Biaxial strain in the (010) plane and the strain normal to the plane of ZnCd3Se4 (Cm)

The aim was to find the biaxial strain in the (010) plane at which the strain normal to the plane of ZnCd3Se4 (Cm) reached 1.10 %, within 0.20 %. Each run was a PBEsol calculation in VASP. The calculations could be set up only at the following settings: -2, -1, +1 and +2 %.

The search began at +2 %, which gave -2.01 %. The value so far was too low. Since a crystal that is stretched in a plane usually gets thinner across it, the next run used +1 %, which gave -1.04 %. A straight line through the last two runs reached the target at about -1.2 %. The nearest available setting was -1 %, which gave 1.12 %. Since this lay within the tolerance, the search was complete.